### Search over pressure for a target band gap of Ti3Bi4O12 (I4/mmm)

For Ti3Bi4O12 (I4/mmm), the pressure was sought at which the band gap equalled 1.861 eV to within 0.020 eV. The band gap was calculated with WC using Quantum ESPRESSO 7.5. The calculations used structures that had previously been relaxed with r2SCAN. Runs were possible only at the following settings: 0, 2.5, 5 and 7.5 GPa.

The initial setting was 0 GPa, for which 1.470 eV was obtained. Because the opening run sat at an extreme of the range and its result fell short of the target, the search continued from the one side left open. Setting 2.5 GPa was tried next and yielded 1.617 eV. From a linear estimate based on the last two runs, the target was expected at about 6.6 GPa. The next run, at 7.5 GPa, gave 1.861 eV. The value was within the tolerance, so the search concluded after three runs.